**Control of mean nearest-neighbour distance in Ni3PtSi2Ge2 (Pm) by strain along [001] under uniaxial stress**

We seek the strain along [001] under uniaxial stress for which the calculated mean nearest-neighbour distance of Ni3PtSi2Ge2 (Pm) equals 2.3501 Å within 0.0004 Å. All runs use PBE in GPAW. Only the settings -4.5, -3, -1.5 and 0 % can be computed.

A first calculation at 0 % gives 2.3582 Å.

Result so far: too high. Physical basis for the next step: stretching a crystal usually moves its atoms apart. Next setting: −1.5 %, giving 2.3552 Å.

A straight line through the last two points puts the target near −4.0 %. We run at −4.5 %, the nearest available setting, and obtain 2.3500 Å.

This agrees with the target of 2.3501 Å to within the tolerance, which ends the search after three runs.